Determination of the biaxial strain in the (0001) plane that yields a target band gap in MgZnO2 (R-3m)

Calculations with RPBE in SIESTA are used to find the biaxial strain in the (0001) plane at which the band gap of MgZnO2 (R-3m) is 2.23 eV, within 0.01 eV. Within the present scheme, calculations are possible exclusively at -2, -1, 0, +1 and +2 %.

The search begins at −1 %, where the value is 2.19 eV.

The value falls short of the target. Since one run does not indicate the direction of change, a second calculation is made at −2 %. It gives 2.23 eV.

Since this is within the tolerance, the search terminates here, having required two runs.